## Finding the strain along [010] under uniaxial stress that gives GaAlP2 (Cm) its target minimum direct gap

At which strain along [010] under uniaxial stress does the minimum direct gap of GaAlP2 (Cm) hit 1.712 eV, within 0.006 eV? We find out by running PBE calculations in Quantum ESPRESSO. For this study, runs are limited to -2.25, -1.5, -0.75 and 0 %, with nothing in between.

Starting point: -2.25 %, which gives 1.621 eV.
The starting run used an end-of-range setting, and the result undershot. Only one side is left to try, so -0.75 % comes next, with a result of 1.714 eV.
That is inside the tolerance, so the search stops here after two runs.
Exactly 1.712 eV would fall at about -0.782 %, going by interpolation between the runs.